# Adjustment of share of Al replaced by In toward a set longitudinal speed of sound for AlF3 (ReO3 type)

The aim was to find the share of Al replaced by In at which the longitudinal speed of sound of AlF3 (ReO3 type) reached 7.4 km/s, within 0.2 km/s. Calculations with PBEsol in VASP 6.6.1 were used. Runs were possible only at 0, 33.3, 66.7 and 100 %.

Run 1 was made at 66.7 % and gave 6.5 km/s.

One run below the target left the direction open, so the next was made at 33.3 %. It gave 7.4 km/s.

The tolerance was met at this point, and the search for 7.4 km/s was complete.